### Search over pressure for the lattice parameter c of TaNbCN (P3m1)

The question is which pressure brings the lattice parameter c of TaNbCN (P3m1) to 5.4048 Å, within 0.0020 Å. It is answered with PBEsol in GPAW. The data set covers 0, 2.5, 5 and 7.5 GPa and no other settings.

We start at 0 GPa. This gives 5.4419 Å. So far the result is too high. We know that pressure usually shortens the lattice parameters. This points to 2.5 GPa, which gives 5.4291 Å. Drawing a straight line through the last two results puts the target near 7.2 GPa. The closest setting we can use is 7.5 GPa. The result is 5.4048 Å. This is within the tolerance. The search ends here.